Selection among antimony-doped crystals by maximum gap near the Fermi level

This memo records a search among 10 antimony-doped crystals for a maximum gap near the Fermi level of 0.289 eV within 0.050 eV, calculating one candidate at a time with r2SCAN in VASP.

For each candidate, change in volume per atom is already available from earlier calculations:

| candidate | crystal structure | defect | change in volume (%) |
|---|---|---|---|
| HfSiC2 | R3m | Sb-doped, +2.25% biaxial strain in the (0001) plane, cell of 28 atoms | 1.224 |
| Ti5SiN8 | I-4 | Sb-doped, cell of 28 atoms | 1.563 |
| Si3Sn | P3m1 | Sb-doped, cell of 36 atoms | −0.193 |
| SiGe | P6_3mc | Sb-doped, cell of 32 atoms | 2.028 |
| HfSn3S8 | R-3m | Sb-doped, cell of 24 atoms | 0.498 |
| SiC | Cm | Sb-doped, cell of 32 atoms | 2.628 |
| Si6Ge | R3m | Sb-doped, cell of 42 atoms | 0.935 |
| Si7Ge | P-43m | Sb-doped, cell of 32 atoms | 1.175 |
| Si | diamond | Sb-doped, cell of 54 atoms | 0.887 |
| In2Si2O7 | Fd-3m | Sb-doped, cell of 44 atoms | 4.166 |

The choice of candidate follows a trend seen in earlier results for antimony-doped crystals. There, a larger change in volume per atom mostly comes with a larger maximum gap near the Fermi level.

Sb-doped Si6Ge is calculated first. Its maximum gap near the Fermi level is 0.648 eV. The result is above the target, so the next candidate has a smaller change in volume per atom: Sb-doped Si3Sn, at −0.193 %. It gives 0.266 eV. This is the crystal sought, and the search ends.